We look for the biaxial strain in the (001) plane that brings the effective hole mass of TiSnPb2O6 (I4mm) to 0.59 mₑ (tolerance 0.01 mₑ), calculating with PBEsol in VASP 6.6.1. Keep in mind that runs are restricted to -0.8, 0, +0.8 and +1.6 %.

At 0 %, the result is 0.61 mₑ. That is too high. One run alone does not tell which way to go, so the next is at +0.8 %. It gives 0.64 mₑ. A straight line through the last two runs reaches the target at about -0.53 %. The nearest available setting is -0.8 %, which gives 0.59 mₑ. Good enough. The search is finished.